The question was at which biaxial strain in the (0001) plane the volume per atom of Si2Ge9Sn (P3m1) would come to 23.922 Å³, with a tolerance of 0.040 Å³. Calculations with CHGNet 0.3.0 in the chgnet package were used to answer it. Calculations were possible only at -2.4, -1.2, 0, +1.2 and +2.4 %, so the search was restricted to these settings.

A first run was made at 0 %. It gave 24.085 Å³.
The next setting followed from physics: stretching a crystal usually gives it more volume. As the value was too high, we ran −1.2 %, which gave 23.901 Å³.
This met the requirement, and no further runs were made.
Interpolation between the runs placed the exact value of 23.922 Å³ at about −1.06 %.